Which of 10 crystals of space group P4/mmm has an effective electron mass of 0.19 mₑ, within 0.01 mₑ? The effective electron mass is calculated with PBEsol in VASP 6.6.1 for one candidate at a time. The structures entering these calculations are those obtained earlier by relaxation with r2SCAN. Earlier calculations give the band gap of each candidate, as listed below.

```json
[
  {"candidate": "Ba2HfPbO6", "band gap (eV)": 0.47},
  {"candidate": "CsLiZnF4", "band gap (eV)": 3.86},
  {"candidate": "SrHfAl2O6", "band gap (eV)": 2.08},
  {"candidate": "Ba4CaSn5O15", "band gap (eV)": 0.81},
  {"candidate": "HfAl2PbO6", "band gap (eV)": 2.10},
  {"candidate": "La2YAl3O9", "band gap (eV)": 3.15},
  {"candidate": "MgHfAl2O6", "band gap (eV)": 2.20},
  {"candidate": "CaHfAl2O6", "band gap (eV)": 2.13},
  {"candidate": "Ba4Sn5PbO15", "band gap (eV)": 0.86},
  {"candidate": "HfAl2SnO6", "band gap (eV)": 1.51}
]
```

Previous results for crystals of space group P4/mmm show band gap and effective electron mass rising mostly together, those with a larger band gap having a larger effective electron mass. This guides the selection.

1. The calculation for the first candidate, Ba4CaSn5O15, yields 0.17 mₑ.
2. Since the value is too low, Ba4Sn5PbO15 is chosen next for its larger band gap of 0.86 eV. It yields 0.19 mₑ.

The result agrees with 0.19 mₑ within the tolerance, which identifies this crystal as the one sought.